## Search among crystals that contain nitrogen for a target band gap

Which of 11 crystals that contain nitrogen has a band gap of 2.95 eV, within 0.10 eV? To answer this, AM05 calculations in SIESTA were run for one candidate at a time. The geometries came from an earlier relaxation with PBE.

Known values of the mean atomic mass for the candidates were as follows.

| candidate | mean atomic mass (u) |
|---|---|
| Ca2Mn2N (P4/mmm) | 40.8 |
| GaAl3N4 (Cm) | 25.8 |
| Si5PbN8 (Pm) | 32.8 |
| TiMoN2 (P3m1) | 43.0 |
| Al2GaInN4 (P3m1) | 36.8 |
| Hf3Ti4N7 (R-3m) | 58.9 |
| ScAlN2 (Cm) | 25.0 |
| Sc3AlGa2N6 (P3m1) | 32.1 |
| Li16Nb2N8O (R-3) | 15.7 |
| Zr4C3N (R-3m) | 51.9 |
| VCrCN (R3m) | 32.2 |

The search drew on earlier results for crystals that contain nitrogen, in which a higher mean atomic mass mostly coincided with a smaller band gap.

For Si5PbN8, the first candidate, the result was 1.62 eV.

Since the value fell short of the target, ScAlN2 was chosen for its lower mean atomic mass of 25.0 u. Its result was 2.96 eV.

With this result inside the tolerance, the crystal was identified and no further candidates were examined. The search used two runs.